**Finding the share of P replaced by N at which LiZnP (half-Heusler) reaches a set density**

I search for the share of P replaced by N that gives LiZnP (half-Heusler) a density of 3.96 g/cm³ (tolerance 0.06 g/cm³), calculating with PBEsol in VASP. The settings available to me are 0, 25, 50, 75 and 100 %, and no others.

I start at 50 %, which gives 4.24 g/cm³. Too high. With a single run I cannot tell the direction, so I make a second run at 75 %, which gives 4.58 g/cm³. The linear estimate from the last two runs is about 29 %. Nearest setting available: 25 %. Result: 3.93 g/cm³. That is inside the tolerance, and I need no further runs.